A crystal with the wanted volume per atom among crystals with the zinc-blende structure

Task: among 12 crystals with the zinc-blende structure, locate one whose volume per atom lies within 0.60 Å³ of 12.90 Å³. Each candidate gets its own revPBE calculation in GPAW.

The table below gives the mean atomic mass, known in advance, for each candidate.

| candidate | mean atomic mass (u) |
|---|---|
| NbP | 61.94 |
| BSb | 66.28 |
| CdS | 72.23 |
| AlSb | 74.37 |
| HfC | 95.25 |
| MgO | 20.15 |
| PtGe | 133.86 |
| CdSe | 95.69 |
| InSb | 118.29 |
| ZrAs | 83.07 |
| CdO | 64.20 |
| InAs | 94.87 |

Within crystals with the zinc-blende structure, earlier results show that a higher mean atomic mass mostly means a larger volume per atom. The search relies on this rule for these crystals only. We start with AlSb and get 30.61 Å³. Too high. We pick NbP with a lower mean atomic mass of 61.94 u and obtain 21.99 Å³. That is too high, so we move to a crystal with a lower mean atomic mass: MgO, at 20.15 u. It gives 12.57 Å³. This crystal is the one the search looks for, so it stops here.